Determination of the pressure yielding a specified density for Sr2ZrTiO6 (P4mm)

A density of 5.22 g/cm³, within 0.01 g/cm³, was sought for Sr2ZrTiO6 (P4mm) by varying the pressure. All runs were performed with PET-MAD-S 1.6 in UPET 0.3.1. Results can be obtained at 0, 2, 4 and 6 GPa, and at no other settings.

A first run was made at 0 GPa and gave 5.15 g/cm³. The result up to this point was too low. This, together with the fact that pressure raises the density, led to 2 GPa being calculated next, and 5.23 g/cm³ was obtained. This lies within the tolerance, and the search was ended after two runs. Between the runs, exactly 5.22 g/cm³ is reached by interpolation at about 1.75 GPa.